### Finding a crystal with a given ionisation energy among films with (110) faces

There are 11 films with (110) faces to choose from. We want an ionisation energy of 5.473 eV, with a tolerance of 0.080 eV. GPAW computes one candidate at a time with r2SCAN. The structures used here come from a relaxation with PBE. The band gaps below are taken from earlier calculations, one per candidate.

| candidate | crystal structure | film | band gap (eV) |
|---|---|---|---|
| BP(110) | – | 10 Å, P at the surface | 0.76 |
| SiSe2(110) | I-42d | 10.6 Å | 2.25 |
| ScPO4(110) | I4_1/amd | 9.4 Å | 4.60 |
| GaCuSe2(110) | I-42d | 8.0 Å | 1.24 |
| CsI(110) | CsCl type | 6.6 Å | 4.15 |
| Si(110) | Ia-3 | 7.1 Å, H-capped | 1.33 |
| InP(110) | zinc blende | 8.4 Å | 1.53 |
| In2SbP(110) | – | 8 Å, Sb at the surface | 0.86 |
| CuInS2(110) | I-42d | 9.9 Å | 0.79 |
| KBH4(110) | F-43m | 9.4 Å | 6.08 |
| AgGaS2(110) | I-42d | 10.2 Å | 1.94 |

For films with (110) faces, band gaps and ionisation energies mostly rise together in earlier results. So a larger band gap points to a higher ionisation energy. The choice follows this rule. The search begins with Si(110). It gives 4.832 eV. Too low. The next candidate needs a larger band gap. We take AgGaS2(110), at 1.94 eV. The result is 6.188 eV. The linear estimate from the last two results is a band gap of about 1.62 eV. The closest remaining candidate is InP(110), with 1.53 eV. Its result is 5.470 eV. That is the crystal we wanted. The search took three runs.